Which of 11 films with (010) faces has a work function of 4.664 eV, within 0.030 eV? The work function is calculated for one candidate at a time with PBE in GPAW 26.7.0. Earlier calculations provide the mean nearest-neighbour distance for every candidate, as shown below.

| candidate | crystal structure | film | mean nearest-neighbour distance (Å) |
|---|---|---|---|
| W3Si4Ge2(010) | C2/m | 6.9 Å | 2.54 |
| Nb3W3Si8Ge4(010) | – | 12 Å, Ge at the surface | 2.62 |
| TiNbAl4(010) | Amm2 | 3.9 Å | 2.69 |
| Hf3WO8(010) | Cmmm | 3.5 Å | 2.00 |
| Pt2SiGe(010) | P2_1/m | 5.5 Å | 2.43 |
| PtIrGe2(010) | Pmc2_1 | 12.6 Å | 2.47 |
| TiAl6Mo(010) | C2/m | 7.6 Å | 2.67 |
| PdPtSiGe(010) | Pmc2_1 | 18.5 Å | 2.45 |
| TiTaGe2(010) | Amm2 | 6.1 Å | 2.63 |
| NbMn(010) | – | 11 Å, Mn at the surface | 2.57 |
| FeCo(010) | Cmmm | 4.0 Å | 2.40 |

Candidates are selected according to a trend among films with (010) faces: earlier results show that a larger mean nearest-neighbour distance mostly goes with a smaller work function.

For NbMn(010), the first candidate, the work function comes out as 4.399 eV. To raise the result, Pt2SiGe(010), with a smaller mean nearest-neighbour distance of 2.43 Å, is calculated next: 4.728 eV. A straight line through the last two results puts the target at a mean nearest-neighbour distance of about 2.46 Å. Of those left, PdPtSiGe(010) comes nearest (2.45 Å) and gives 4.665 eV. It is thus the crystal sought, found after three runs.